# A crystal with a set band gap, sought among crystals of four elements

Which of 11 crystals of four elements has a band gap of 3.6 eV, to within 0.2 eV? To answer this, the band gap is calculated for one candidate at a time, with G0W0@PBE in VASP. The calculations use structures that had previously been relaxed with PBEsol. The mean atomic mass of each candidate is known already. The values are these:

```
candidate           mean atomic mass (u)
Li2ZrMoO6 (R3)                     29.70
NaSr2ClO6 (Fm-3m)                  32.97
AlGa2B3N6 (Cm)                     23.57
Al2GaInSb4 (I-42m)                 90.69
Ba2LaTaO6 (Fm-3m)                  69.05
Mg4Te2SeS (P-42m)                  57.93
YSc2InN4 (Pmm2)                    43.71
AlPbS2F (P4/mmm)                   63.46
AlGa3AsP3 (Cm)                     50.50
Al3GaAs2P2 (P-4m2)                 45.31
Ga2In2As3P (Pm)                    78.10
```

Since earlier results for crystals of four elements show the band gap mostly to be smaller when the mean atomic mass is higher, the candidates are chosen with this in mind.

For the first candidate, Mg4Te2SeS, the band gap comes out at 3.0 eV. That is too low, so the next candidate is a crystal with a lower mean atomic mass: AlGa3AsP3, whose mean atomic mass is 50.50 u. It gives 2.0 eV. Contrary to the rule of thumb, AlGa3AsP3 takes us further from the target. Clearly mean atomic mass is not the only factor, and we continue. Since the value falls short of the target, the next candidate should have a lower mean atomic mass. This is Li2ZrMoO6, at 29.70 u, which yields 4.9 eV. From the last two results, a straight line suggests a mean atomic mass of about 39.02 u. The remaining candidate closest to this is YSc2InN4 (43.71 u), giving 1.5 eV. Assuming a straight line through the last two results gives an estimated mean atomic mass of 35.06 u. Of the candidates still open, NaSr2ClO6, with 32.97 u, is closest. It gives 3.6 eV. This crystal is therefore the one we were looking for, and no further candidates need checking.